**Finding the strain along [0001] under uniaxial stress that gives Zr6CN3 (R3) a chosen volume per atom**

We want the volume per atom of Zr6CN3 (R3) at 14.407 Å³, within 0.010 Å³. Calculations with PET-OMAD-S in UPET tell us which strain along [0001] under uniaxial stress achieves this. Runs are available at 0, +0.75, +1.5 and +2.25 % and at no other setting, so the answer must be one of these.

The first run, at 0 %, gives 14.271 Å³. The value so far is too low. Since stretching a crystal usually gives it more volume, we move to +0.75 %, which gives 14.338 Å³. A linear estimate from the last two runs points to about +1.52 %. We run at +1.5 %, the closest setting we have, and get 14.403 Å³. With this value inside the tolerance, the search is complete after three runs.